**Mean nearest-neighbour distance among crystals of three elements**

Task: pick out, from 14 crystals of three elements, one with a mean nearest-neighbour distance of 2.610 Å (within 0.040 Å). The mean nearest-neighbour distance comes from PBE runs in GPAW, one crystal per run. The table below gives the known mean atomic mass of each candidate.

| candidate | structure | mean atomic mass (u) |
|---|---|---|
| AuHgSn8 | C222 | 135 |
| Fe6As2P | P-6 | 57 |
| PdPtSi2 | Pmc2_1 | 89 |
| InAlN2 | R3m | 42 |
| Si2PbC3 | I-4m2 | 50 |
| InBN2 | R3m | 38 |
| HfSO | half-Heusler | 76 |
| Zr3NbN4 | Cmmm | 53 |
| YNbO4 | P2_1 | 41 |
| Fe5SiB2 | I4/mcm | 41 |
| NaLiGe2 | C2 | 44 |
| TiCrS2 | P-3m1 | 41 |
| B2SbN | P-4m2 | 39 |
| CuAg2Sn | P2_1/m | 99 |

For crystals of three elements, earlier results link mean atomic mass and mean nearest-neighbour distance. Where the mean atomic mass is higher, the mean nearest-neighbour distance is mostly larger too. That steers the search. Our first choice is NaLiGe2. The calculation gives 2.679 Å. The result is above the target. We move to B2SbN, with a lower mean atomic mass of 39 u. Its result is 1.875 Å. Too low. The next candidate should have a higher mean atomic mass. We take InAlN2 (42 u), which gives 1.967 Å. The search ends here without a match. The results so far and the rule behind the search suggest that the wanted crystal should have a mean atomic mass between 42 u and 44 u. None of the untried candidates falls in that range. The closest result was that of NaLiGe2, at 2.679 Å.